## Selecting from films with (100) faces by electron affinity

Goal: among 12 films with (100) faces, a crystal with an electron affinity of 4.62 eV (within 0.20 eV). Each candidate was run singly with PBEsol in Quantum ESPRESSO 7.5.

Earlier calculations had given the band gap for every candidate. These values are listed below.

\begin{tabular}{lrrr}
\hline
candidate & crystal structure & film & band gap (eV) \\
\hline
PbCl2(100) & Pnma & 11.3 Å & 2.87 \\
HfTiO4(100) & C2 & 7.3 Å & 3.18 \\
PbO2(100) & Pbcn & 7.6 Å & 0.49 \\
Al2Ga3Sb4P(100) & Imm2 & 4.2 Å & 0.53 \\
Ga5As3P2(100) & Imm2 & 3.9 Å & 1.62 \\
ScAlGa2O6(100) & – & 12 Å, Sc at the surface & 3.47 \\
GaAlN2(100) & Pca2\_1 & 10.9 Å & 2.19 \\
In5As4P(100) & I-4m2 & 4.3 Å & 1.47 \\
BaHfTe3(100) & Pnma & 8.0 Å & 0.94 \\
Y2O3(100) & C2/m & 11.3 Å & 3.56 \\
CaLaAlO4(100) & I4mm & 7.4 Å & 3.13 \\
SnSiO4(100) & Pmn2\_1 & 8.9 Å & 0.55 \\
\hline
\end{tabular}

The next candidate was chosen using earlier results for films with (100) faces, in which a larger band gap mostly came with a smaller electron affinity.

The search began with PbCl2(100). Result: 2.92 eV.

Too low, so a crystal with a smaller band gap was taken next: Ga5As3P2(100) (band gap 1.62 eV). It gave 3.73 eV.

Below target, so the search went to BaHfTe3(100), whose band gap of 0.94 eV is smaller. Result: 4.51 eV.

The value fell within the tolerance, so the search ended with this crystal.